We sought the crystal among 8 hydrogen interstitials in crystals that contain oxygen whose defect formation energy is 0.4 eV, within 0.1 eV. The defect formation energy was calculated for one candidate at a time with PBE in CP2K. For each candidate, the maximum shift of a host atom has been calculated previously. The values are collected below.

| candidate | crystal structure | defect | max. shift of a host atom (Å) |
|---|---|---|---|
| KTiO3 | P4mm | H interstitial, cell of 31 atoms | 0.45 |
| SiSn3O8 | Cmmm | H interstitial, cell of 25 atoms | 0.34 |
| SiGeO4 | Pc | H interstitial, cell of 25 atoms | 0.30 |
| LaTaO4 | Cmc2_1 | H interstitial, cell of 25 atoms | 0.65 |
| GeO2 | P4_2/mnm | H interstitial, cell of 25 atoms | 0.25 |
| WO3 | ReO3 type | H interstitial, cell of 33 atoms | 0.00 |
| SnO2 | P4_2/mnm | H interstitial, cell of 25 atoms | 0.37 |
| ReWO6 | P4/mmm | H interstitial, cell of 33 atoms | 0.14 |

Earlier results for hydrogen interstitials in crystals that contain oxygen show that those with a larger maximum shift of a host atom mostly have a lower defect formation energy. This trend guides the choice of candidates.

1. The first candidate was the H interstitial in WO3, with a defect formation energy of 2.4 eV.
2. Since the value was above the target, we chose a crystal with a larger maximum shift of a host atom. The choice was the H interstitial in SiGeO4, at 0.30 Å, which gave 1.7 eV.
3. To lower the result, the next candidate needed a larger maximum shift of a host atom. The H interstitial in KTiO3, with 0.45 Å, gave −2.0 eV.
4. A linear estimate based on the last two results points to a maximum shift of a host atom of about 0.35 Å. The next candidate was therefore the H interstitial in SiSn3O8, at 0.34 Å, which gave 0.3 eV.

It is therefore the crystal that was looked for. The search required four runs.